Identification of a crystal of prescribed minimum direct gap among crystals of four elements

Among 13 crystals of four elements, the one with a minimum direct gap of 1.29 eV, within 0.10 eV, was sought. The minimum direct gap was calculated for one candidate at a time with PBE in PySCF. The geometries were taken from an earlier relaxation with r2SCAN.

For all candidates, the mean atomic mass is known in advance, as listed below.

```
candidate	structure	mean atomic mass (u)
CaZrAl2O6	R32	28
Pb4Te2SeS	Pmm2	149
BaSrTi2O6	Fm-3m	42
Al8Sb3As3P2	P3m1	54
KTi2BiO6	Fm-3m	44
LaLuSc2O6	P-3m1	50
SrCaSn2O6	Fm-3m	46
LaSc2BiO6	P4/mmm	53
KScTi2O6	Fm-3m	28
HfSnSO2	P4/mmm	72
CaHfAl2O6	R32	37
Hf2SiSnO8	I-4m2	53
SiGeN2O	Cc	29
```

In the search, use was made of the tendency, seen in earlier results for crystals of four elements, of a higher mean atomic mass to go mostly with a smaller minimum direct gap.

First, HfSnSO2 was calculated, yielding a minimum direct gap of 0.75 eV. Too low a result led to the choice of a crystal with a lower mean atomic mass, namely Al8Sb3As3P2 (54 u), which yielded 0.24 eV. The result for Al8Sb3As3P2 moved away from the target, contrary to the rule of thumb, so the mean atomic mass does not alone determine the outcome. The search was continued. A crystal with a lower mean atomic mass was needed after this low value, and SiGeN2O, at 29 u, was calculated, giving 3.95 eV. According to a linear estimate, a mean atomic mass of about 47 u is required. The nearest candidate left is SrCaSn2O6, at 46 u, which gave 1.32 eV. This crystal is thus the one that was looked for, and no further candidates were calculated.